Calculations with PET-OMat-S in UPET 0.3.1 are used to determine the pressure at which the density of Zn2CdP2 (P-42m) equals 5.082 g/cm³, within 0.070 g/cm³. The settings at which a calculation may be performed are restricted to 0, 5, 10 and 15 GPa.

The first run, at 0 GPa, gives 4.907 g/cm³. The next setting is fixed by the observation that pressure raises the density. As the present value is too low, the run is made at 10 GPa. It gives 5.528 g/cm³. From a linear estimate based on the last two results, the target should be reached near 2.8 GPa. The run is therefore made at 5 GPa, the closest setting available, and 5.247 g/cm³ is obtained. No setting meets the tolerance. The neighbouring settings 0 GPa and 5 GPa give results on either side of 5.082 g/cm³, and the nearer of them, from 5 GPa, is 5.247 g/cm³. Linear interpolation between the two places the target at about 2.6 GPa.

A summary of all runs is given in the following table, arranged in the order in which they were made.

| pressure (GPa) | density (g/cm³) |
|---|---|
| 0 | 4.907 |
| 10 | 5.528 |
| 5 | 5.247 |